# Reaching a target minimum direct gap in CaBe2As2 (P-3m1) by varying the strain along [0001] under uniaxial stress

The question addressed by these WC calculations in ABINIT is at which strain along [0001] under uniaxial stress the minimum direct gap of CaBe2As2 (P-3m1) equals 1.597 eV, within a tolerance of 0.030 eV. The calculations start from structures that had previously been relaxed with r2SCAN. Runs can be performed at -2, -1, 0, +1 and +2 %, and at no settings in between.

The first run, at +1 %, gives 1.201 eV. The result falls short of the target, and one run is not enough to tell which way to go. At 0 %, the second run yields 1.330 eV.

A linear estimate from the last two results places the target near -2.1 %, so the next run is at -2 %, the closest available setting. It yields 1.587 eV. Since this falls within the tolerance, the search is finished.